### Finding the biaxial strain in the (100) plane that gives GeSe (Pnma) a chosen volume per atom

Which biaxial strain in the (100) plane gives GeSe (Pnma) a volume per atom of 23.09 Å³, within 0.05 Å³? Runs with rev-vdW-DF2 in Quantum ESPRESSO settle it. Calculations can be done at -2.4, -1.6, -0.8 and 0 % and at no other setting.

Starting at -2.4 % gives 22.43 Å³.

The current value is too low. It is known that stretching a crystal usually gives it more volume. This points to -0.8 %, and the run there gives 23.07 Å³.

This meets the target of 23.09 Å³ within the tolerance, and the search ends after two runs.